Target density of In4P3N (P-43m) via control of biaxial strain in the (001) plane

This search determines the biaxial strain in the (001) plane that brings the density of In4P3N (P-43m) to 5.05 g/cm³, within 0.01 g/cm³. Calculations use MACE-MPA-0 and are performed in MACE. Runs are available only at the following settings: -1.6, -0.8, 0, +0.8 and +1.6 %.

The initial calculation at 0 % yields 5.02 g/cm³.

As stretching a crystal usually lowers its density, a value that is too low indicates on which side to continue. The next run uses −0.8 % and yields 5.05 g/cm³. The search is terminated: the tolerance is satisfied after two runs.